Using strain along [100] under uniaxial stress to steer Sr2TiSnO6 (P4/mmm) toward a chosen volume per atom

The aim is to find the strain along [100] under uniaxial stress at which Sr2TiSnO6 (P4/mmm) has a volume per atom of 12.68 Å³, to within 0.01 Å³. The runs use PBEsol in VASP 6.6.1. The settings available for the runs are -0.5, 0, +0.5 and +1 %, and no others.

The search opens with a run at 0 %, which gives 12.62 Å³. The current value is too low. From physics, stretching a crystal usually gives it more volume. That points us to +1 %, and the run gives 12.69 Å³. This is within the tolerance, so the search ends here.